We ask which of 10 crystals of the CsCl type has a maximum zone-centre phonon frequency without LO shift of 282.85 cm⁻¹, within 7.00 cm⁻¹. The maximum zone-centre phonon frequency without LO shift is calculated with PBEsol in VASP, one candidate at a time. Each candidate's volume per atom is known from earlier calculations. These values are shown below.

| candidate | volume per atom (Å³) |
|---|---|
| TiPt | 15.478 |
| IrSi | 13.236 |
| LaIn | 29.541 |
| SrIn | 32.147 |
| ThAs | 23.447 |
| CoSi | 10.430 |
| BaHg | 34.157 |
| CuRh | 12.594 |
| NaBr | 24.424 |
| GdIn | 26.247 |

Among crystals of the CsCl type, a larger volume per atom has mostly gone together with a lower maximum zone-centre phonon frequency without LO shift in earlier results, and the search makes use of this.

1. The search starts with TiPt, whose maximum zone-centre phonon frequency without LO shift is found to be 149.79 cm⁻¹.
2. That falls short of the target, which points to a smaller volume per atom. The next candidate is CuRh (12.594 Å³), and it yields 247.44 cm⁻¹.
3. A straight line through the last two results puts the target at a volume per atom of about 11.548 Å³. Among the remaining candidates, CoSi comes nearest, at 10.430 Å³, and it gives 283.34 cm⁻¹.

The search thus ends with this crystal, which matches the target of 282.85 cm⁻¹ within the tolerance. In total it took three runs.